Our question is simple to state: what pressure brings the density of FeNi (P4/mmm) to 8.701 g/cm³, to within 0.020 g/cm³? Calculations with r2SCAN in VASP 6.6.1 will tell us. Runs are available at 0, 2, 4 and 8 GPa and at no other settings.

Our starting point is 8 GPa, which gives 8.867 g/cm³. The result is too high, and pressure raises the density. Following that, we choose 4 GPa for the next run and obtain 8.711 g/cm³. That result is close enough to 8.701 g/cm³, and we can stop.